Among 8 films with (110) faces, a crystal with a maximum atomic spin moment of 1.63 μB, within 0.06 μB, was sought by calculating the maximum atomic spin moment of one candidate after another with optB88-vdW in SIESTA. The atomic positions and cell shapes had been optimized beforehand with PBEsol.

Earlier calculations give the density of states near the Fermi level for each candidate, as shown below.

<table>
<tr><th>candidate</th><th>crystal structure</th><th>film</th><th>DOS within 0.2 eV of the Fermi level (states/eV per atom)</th></tr>
<tr><td>CrCo2Si(110)</td><td>Heusler</td><td>3.9 Å</td><td>1.2</td></tr>
<tr><td>FeNiPt2(110)</td><td>Pmmm</td><td>4.3 Å</td><td>1.2</td></tr>
<tr><td>Fe2NiPt(110)</td><td>Pmmm</td><td>4.2 Å</td><td>1.1</td></tr>
<tr><td>CoPd(110)</td><td>Pmmm</td><td>8.5 Å</td><td>1.0</td></tr>
<tr><td>MnFeNiPd(110)</td><td>P4mm</td><td>3.8 Å</td><td>0.9</td></tr>
<tr><td>CoNi2Cu2(110)</td><td>I4/mmm</td><td>7.0 Å</td><td>0.9</td></tr>
<tr><td>TiVGe4(110)</td><td>F222</td><td>8.5 Å</td><td>0.6</td></tr>
<tr><td>CdCoIrSi(110)</td><td>P4mm</td><td>8.0 Å</td><td>0.7</td></tr>
</table>

In earlier results for films with (110) faces, the density of states near the Fermi level and the maximum atomic spin moment mostly rise together, and this relation guided which candidate came next.

1. Starting with MnFeNiPd(110), the calculation gives a maximum atomic spin moment of 4.05 μB.
2. The result lies above the target, and the search moves to a lower density of states near the Fermi level. For TiVGe4(110) (0.6 states/eV per atom) the calculation yields 1.62 μB.

Its result meets the target of 1.63 μB within the tolerance, which identifies it as the crystal sought.